The task is to find the pressure at which Re (hcp) has a bulk modulus of 401.3 GPa, within 2.0 GPa. Calculations with PBEsol in Quantum ESPRESSO provide the answer. You can run the calculation only at 0, 2, 4 and 8 GPa.

The search begins at 0 GPa, which gives 393.1 GPa.

The first value is too low, and the setting behind it already lies at the edge of the range. The remaining candidates all lie on one side, and 4 GPa comes next. It yields 410.6 GPa.

The last two runs, joined by a straight line, suggest about 1.9 GPa. The closest available choice is 2 GPa, and it yields 401.9 GPa.

This lies within the tolerance, so the search stops.